**Screening crystals with the Heusler structure that contain tin for a target density of states near the Fermi level**

The aim is to find, among 8 crystals with the Heusler structure that contain tin, one with a density of states near the Fermi level of 0.64 states/eV per atom, to within 0.02 states/eV per atom. The density of states near the Fermi level is calculated with AM05 in SIESTA, one candidate at a time.

Each candidate's mean atomic mass is known in advance:

<table>
<tr><th>candidate</th><th>mean atomic mass (u)</th></tr>
<tr><td>Ni2CuSn</td><td>74.91</td></tr>
<tr><td>Co2CuSn</td><td>75.03</td></tr>
<tr><td>CuPd2Sn</td><td>98.77</td></tr>
<tr><td>FeRu2Sn</td><td>94.17</td></tr>
<tr><td>MnNi2Sn</td><td>72.76</td></tr>
<tr><td>CuAg2Sn</td><td>99.50</td></tr>
<tr><td>HfRu2Sn</td><td>124.83</td></tr>
<tr><td>CuAu2Sn</td><td>144.05</td></tr>
</table>

In crystals with the Heusler structure that contain tin, as earlier results show, a lower density of states near the Fermi level mostly accompanies a higher mean atomic mass. The search uses this as a guide. The first candidate is CuPd2Sn, with a density of states near the Fermi level of 0.38 states/eV per atom. Too low, so the search moves to a lower mean atomic mass and takes Ni2CuSn, with 74.91 u. The result is 0.55 states/eV per atom. The last result is too low, so a crystal with a lower mean atomic mass comes next: MnNi2Sn, at 72.76 u. It gives 0.65 states/eV per atom. The result is close enough to the target, and the search among crystals stops here.